Which of 8 crystals with the rutile structure has an elastic constant C13 of 186.28 GPa, within 3.00 GPa? The elastic constant C13 is calculated for one candidate at a time with PBEsol in Quantum ESPRESSO.

From earlier calculations, the candidates have the following formation energies.

```
candidate	formation energy (eV/atom)
OsO2	-0.990
SiO2	-2.806
GeO2	-1.763
HfO2	-3.577
IrO2	-0.883
WO2	-1.945
RuO2	-1.127
CdF2	-2.134
```

Candidates are selected according to a trend among crystals with the rutile structure: earlier results show that a higher formation energy mostly goes with a higher elastic constant C13.

1. The first calculation, of HfO2, yields 153.80 GPa.
2. To raise the result, SiO2, with a higher formation energy of -2.806 eV/atom, is calculated next: 186.48 GPa.

This meets the target of 186.28 GPa within the tolerance, so the crystal is the one looked for.